**Searching crystals of space group R3m that contain sulfur for a chosen effective hole mass**

Here we look for a crystal with an effective hole mass of 0.367 mₑ, within 0.020 mₑ, among 10 crystals of space group R3m that contain sulfur. One candidate at a time is calculated with mBJ using VASP. The structures used here were relaxed beforehand with a different method, r2SCAN.

Earlier calculations give the band gap of each candidate, listed in the table below.

| candidate | band gap (eV) |
|---|---|
| CdZnS2 | 2.854 |
| Mg4CdS5 | 3.639 |
| InCdSbS | 0.611 |
| Zn2HgS3 | 1.919 |
| Zn3BeSeS3 | 3.733 |
| ZnCd4Se2S3 | 1.959 |
| InCdAsS | 1.196 |
| Zn2BeS3 | 4.292 |
| Zn3HgSeS3 | 2.243 |
| CdHgS2 | 1.368 |

What do earlier results for crystals of space group R3m that contain sulfur tell us? Mostly, a larger band gap goes together with a larger effective hole mass, and we will let this guide the choice. Starting with Mg4CdS5, the calculation yields 0.816 mₑ. That is too high, so next is a crystal with a smaller band gap: InCdAsS, at 1.196 eV. It gives 0.223 mₑ. Using a straight line through the two latest results, the estimate is a band gap of about 1.789 eV. Of the candidates left, Zn2HgS3 (1.919 eV) is closest, and its result is 0.674 mₑ. From the last two results, a linear estimate points to a band gap of roughly 1.427 eV. We try CdHgS2, whose band gap of 1.368 eV is nearest, and obtain 0.378 mₑ. That value is close enough to the target of 0.367 mₑ, and this crystal is the one the search was after. It took four runs.